This search looks for an effective hole mass of 1.7 mₑ, within 0.1 mₑ, among 11 crystals of four elements. Each candidate is calculated in turn with PBEsol in VASP. The geometries come from an earlier relaxation with r2SCAN. The following table lists the band gap of every candidate from earlier calculations.

| candidate | band gap (eV) |
|---|---|
| Ge2SnTe2Se (P3m1) | 0.405 |
| Hf2Si2SO7 (Cm) | 3.348 |
| CsLiZnF4 (P4/mmm) | 3.861 |
| Ti2ZnGeO6 (R3) | 1.407 |
| Ba4CaSn5O15 (P4/mmm) | 0.812 |
| Rb2TaAgS4 (Fddd) | 2.491 |
| Cs2TaAgS4 (Fddd) | 2.547 |
| BaSr2Ti3O9 (P-3m1) | 1.753 |
| Zn2Ge2AsP3 (C2) | 0.985 |
| Ba3AlPO7 (P6_3mc) | 3.373 |
| Al6SbAs3P2 (Cm) | 1.366 |

The choice of candidates follows a trend in earlier results for crystals of four elements. There, a larger band gap mostly comes with a larger effective hole mass.

1. We start with Zn2Ge2AsP3, which gives 0.2 mₑ.
2. The result is too low. We therefore pick a crystal with a larger band gap: BaSr2Ti3O9, at 1.753 eV. It gives 1.1 mₑ.
3. A straight line through the last two results puts the target at a band gap of about 2.265 eV. Among the remaining candidates, Rb2TaAgS4 comes nearest, at 2.491 eV. It gives 1.5 mₑ.
4. A linear estimate from the last two results suggests a band gap near 2.860 eV. The closest remaining candidate is Cs2TaAgS4, with 2.547 eV. Its result is 1.7 mₑ.

It matches 1.7 mₑ within the tolerance. The search ends after four runs.